Finding the biaxial strain in the (0001) plane that sets the strain normal to the plane of Ag3SbS3 (R3c)

Which biaxial strain in the (0001) plane brings the strain normal to the plane of Ag3SbS3 (R3c) to 2.23 % within 0.40 %? Runs with PET-OMat-S+D3(BJ) in UPET answer this. The search is limited to -2.4, -1.2, +1.2 and +2.4 %. Runs at other settings are not possible.

First run: +2.4 %, giving -4.47 %. Because a crystal that is stretched in a plane usually gets thinner across it, a result that is too low calls for a move toward +1.2 %. That run gives -2.38 %. From the last two runs, a straight line hits the target at roughly -1.4 %. At -1.2 %, the closest setting, the result is 2.19 %. That matches 2.23 % within the tolerance, and the search is done.